**Finding a target effective electron mass among crystals of three elements**

We calculate the effective electron mass of 11 crystals of three elements one after another, with LDA in CP2K, until one lands within 0.010 mₑ of 0.077 mₑ. Earlier calculations supply the minimum direct gaps listed here for all candidates.

```
candidate  structure  minimum direct gap (eV)
ZnSnO2          I4mm                    1.330
Ga2TeSe       P6_3mc                    0.311
GaIn2Se3        C2/m                    1.014
Mg2ZnCl6        C2/m                    4.550
Ga3AlN4           Cm                    2.517
Al3InAs4         R3m                    1.004
Al6PN5         P-6m2                    1.625
Pb2SeS          P3m1                    0.849
Al2GeSe        I-42d                    1.313
MgSiN2          P3m1                    1.807
CsLaTe2         R-3m                    1.807
```

Among crystals of three elements, earlier results show that a larger minimum direct gap mostly goes with a larger effective electron mass. This guides the choice. The first calculation treats Mg2ZnCl6 and yields 0.368 mₑ. The result exceeds the target. We move to a smaller minimum direct gap and pick MgSiN2 (1.807 eV), which gives 0.306 mₑ. That is too high, so the next candidate has a smaller minimum direct gap: Pb2SeS, at 0.849 eV. It gives 0.233 mₑ. The value is too high. Next comes Ga2TeSe, with a smaller minimum direct gap of 0.311 eV, and it gives 0.083 mₑ. That is within the tolerance, so this crystal is the one sought. The search stops here.